We determine, with PBE in GPAW 26.7.0, the biaxial strain in the (0001) plane at which Ge3N4 (P6_3/m) attains a band gap of 1.52 eV to within 0.03 eV. Calculations are available only at -1, 0, +1 and +2 %.

At 0 %, the result is 1.75 eV.

Too high, but the trend is not yet known. A second run at +1 % yields 1.52 eV.

This satisfies the tolerance, and the search is complete after two runs.